### Picking out one of the crystals of space group P3m1 by its minimum optical phonon frequency

We are looking for a crystal among 11 crystals of space group P3m1 whose minimum optical phonon frequency is 57.2 cm⁻¹ to within 1.0 cm⁻¹. The minimum optical phonon frequency is calculated for one candidate after another, using PBEsol in VASP. We begin with what earlier calculations tell us: the bulk modulus of every candidate, shown in the table below.

| candidate | bulk modulus (GPa) |
|---|---|
| ZnBeTe2 | 54.2 |
| Al6Sb2AsP3 | 69.8 |
| In2Cu2Au | 105.2 |
| AlGa3P2N2 | 115.0 |
| CuAg | 134.8 |
| Be3Cd3SeS5 | 69.3 |
| Cd2TeSe | 45.9 |
| BaTiTe3 | 42.2 |
| GaB2Sb3 | 78.0 |
| CdSiCS | 120.8 |
| AlGaBAs3 | 82.4 |

A useful guide here comes from earlier results for crystals of space group P3m1. In these, a higher bulk modulus is mostly found together with a higher minimum optical phonon frequency, and we chose candidates accordingly.

The first candidate is Cd2TeSe, and its minimum optical phonon frequency comes out as 31.2 cm⁻¹.

That lies below the target, so we move to In2Cu2Au, which has a higher bulk modulus of 105.2 GPa. The calculation gives 62.8 cm⁻¹.

This is too high, so we next take a crystal with a lower bulk modulus: AlGaBAs3, whose bulk modulus is 82.4 GPa. It gives 58.1 cm⁻¹.

This is the crystal we were looking for, so the search ends here after three runs.